Searching crystals of space group P-3m1 for a wanted volume per atom

This section looks for a crystal among 14 crystals of space group P-3m1 whose volume per atom is 22.0 Å³, give or take 0.7 Å³. Candidates are calculated one by one with PET-MAD-S 1.6 in UPET.

Each candidate's mean atomic mass is known in advance, as the following table shows.

| candidate | mean atomic mass (u) |
|---|---|
| GePb2Se3 | 121 |
| Ge3TeS2 | 68 |
| TiAlMoC | 46 |
| CuAuSb2 | 126 |
| Li2AuCl3 | 53 |
| Ba3SrNb2O9 | 55 |
| Nb2CN | 53 |
| Sn2PbSe3 | 114 |
| Bi2Se | 166 |
| Sc2GaN3 | 34 |
| GaAl3As4 | 56 |
| SrMg2P2 | 40 |
| K3Mg2CdF9 | 30 |
| MgAl2 | 26 |

Earlier results for crystals of space group P-3m1 show that those with a higher mean atomic mass mostly have a larger volume per atom, which helps guide the choice here. The search opens with Bi2Se, and its volume per atom is 31.7 Å³. With the result above the target, we try Sn2PbSe3, whose mean atomic mass of 114 u is lower. Its result is 28.2 Å³. Too high, so a lower mean atomic mass is called for. The next choice is Ge3TeS2, at 68 u, and it yields 22.1 Å³. This crystal fits the target of 22.0 Å³, which ends the search.